**Finding the biaxial strain in the (10-10) plane that gives CaZn2P2 (P-3m1) the wanted in-plane stress**

Goal: find the biaxial strain in the (10-10) plane at which CaZn2P2 (P-3m1) has an in-plane stress of −2.7 GPa, give or take 0.4 GPa. Method: MACE-MPA-0+D3(BJ) in MACE 0.3.16. The runs are limited to the following settings: -3, -1.5, +1.5 and +3 %.

The first calculation, at +3 %, gives 4.0 GPa. The value so far is too high. Since more stretching needs more tensile stress, the next run goes to +1.5 %, which gives 2.2 GPa. A linear estimate gives about −2.6 %. The closest available setting is −3 %, with −4.9 GPa. The last two runs, joined by a straight line, hit the target at roughly −1.6 %. −1.5 % is the nearest setting I can use, and it gives −2.4 GPa. That is within the tolerance, so the search stops here.